Finding the volume per atom that gives MoSb (rock salt) a wanted pressure

Using r2SCAN in VASP, the pressure of MoSb (rock salt) is calculated at several values of the volume per atom until it comes to -7.5 GPa, within 0.7 GPa. The available settings are 19.933, 20.763, 21.028, 21.03 and 22.217 Å³. Runs at other values are not possible.

Run 1 is at 19.933 Å³. It gives 6.0 GPa.

Current value: too high. Because a smaller volume means a higher pressure, the search moves toward 20.763 Å³. Result: 0.1 GPa.

A straight line through the last two runs reaches the target at about 21.832 Å³. The nearest available setting is 22.217 Å³, which gives -7.6 GPa.

That is within tolerance: 22.217 Å³ gives -7.6 GPa, after three runs in all.